Among 13 point defects in crystals that contain hafnium, a crystal is sought with a change in volume per atom of -0.957 %, within a tolerance of 0.060 %. The change in volume per atom of each candidate is calculated in turn with rVV10, using the unnamed plane-wave code.

Previous calculations supply the following values of the distance to the site's neighbours for the candidates.

```
candidate      crystal structure                      defect  mean distance to neighbours (Å)
HfPtTe2Se2                  P3m1  Sb-doped, cell of 24 atoms                            2.686
Hf3Te4S2                    P3m1  As-doped, cell of 36 atoms                            2.649
HfSnSeS3                    P3m1  As-doped, cell of 24 atoms                            2.766
Hf4TaTe4S6                 P-3m1   I-doped, cell of 60 atoms                            2.967
ZrHfTiS6                    P3m1   P-doped, cell of 36 atoms                            2.590
Hf2PtS6                    P-3m1  As-doped, cell of 36 atoms                            2.680
Hf2TiTaSe8                  C2/m   P-doped, cell of 36 atoms                            2.507
HfS2                   CdI2 type  Rh-doped, cell of 27 atoms                            2.485
Hf5Te3Se7                   P3m1  Nb-doped, cell of 45 atoms                            2.770
Zr2HfTe2Se2S2                 C2  Ti-doped, cell of 27 atoms                            2.651
HfPtSn2S8                   P3m1  Br-doped, cell of 36 atoms                            2.915
HfSnSe2S2                   P3m1  As-doped, cell of 24 atoms                            2.767
Hf2Te3Se                    P3m1  Bi-doped, cell of 24 atoms                            3.236
```

Previous results for point defects in crystals that contain hafnium indicate that the change in volume per atom is mostly larger where the distance to the site's neighbours is larger. This relation informs the selection.

The first candidate is Rh-doped HfS2, for which the change in volume per atom comes out as -3.114 %. The result lies below the target. A candidate with a larger distance to the site's neighbours is therefore selected, namely Br-doped HfPtSn2S8, at 2.915 Å, and its calculation yields 1.463 %. A straight line through the preceding two results meets the target at a distance to the site's neighbours of approximately 2.688 Å. The candidate closest to this is Sb-doped HfPtTe2Se2, with 2.686 Å, and it yields -0.966 %. This crystal is therefore the one sought, and the search ends.